Here the strain along [001] under uniaxial stress is varied until the density of Zn2HgTe3 (P1) comes to 7.079 g/cm³, allowing 0.005 g/cm³ either way. Each run is an r2SCAN calculation in the unnamed plane-wave code. Runs can be set up at -2.4, -1.2, 0, +1.2 and +2.4 %, but not at any setting other than these.

The first run, at 0 %, gives 7.108 g/cm³. So far the result is too high, and because stretching a crystal usually lowers its density, the search moves to +1.2 %. That run gives 7.090 g/cm³.

Drawing a straight line through the last two points puts the target near +1.9 %. I used +2.4 %, the closest available setting, and got 7.063 g/cm³. The neighbouring settings +1.2 % and +2.4 % give results on either side of 7.079 g/cm³, but both miss the tolerance, and there is nothing in between to try. The better of the two is +1.2 %, with 7.090 g/cm³. Linear interpolation between them suggests the target would be reached at about +1.7 %.